Finding the strain along [0001] under uniaxial stress that gives GeSnSe4 (P-3m1) a chosen density

At which strain along [0001] under uniaxial stress does the density of GeSnSe4 (P-3m1) reach 5.780 g/cm³, within 0.010 g/cm³? This section answers the question with r2SCAN+D3(BJ) calculations in VASP 6.6.1. You may choose only among -2.4, -1.2, 0, +1.2 and +2.4 %, since no other settings can be run.

The search begins with a run at 0 %, which gives 5.717 g/cm³. To correct a value that is too low, we use the fact that stretching a crystal usually lowers its density. This leads to -2.4 %, and the run gives 5.830 g/cm³.

From the last two runs, a linear estimate gives about -1.3 %. The run at -1.2 %, the nearest setting available, yields 5.775 g/cm³. With this result close enough to 5.780 g/cm³, the search ends after three runs.